Calculations with vdW-DF-cx in SIESTA locate the pressure that brings the density of BP (wurtzite) to 3.02 g/cm³, within 0.01 g/cm³. The computed data cover only the settings 0, 1.5, 3 and 6 GPa.

Run one, at 0 GPa, gives 2.91 g/cm³. With the current value too low, the search moves to 1.5 GPa, because pressure raises the density. This setting gives 2.94 g/cm³.

A straight line through the last two runs reaches the target at about 5.5 GPa, and the nearest available setting, 6 GPa, gives 3.01 g/cm³. As this lies within the tolerance, no further runs are needed. The search took three runs.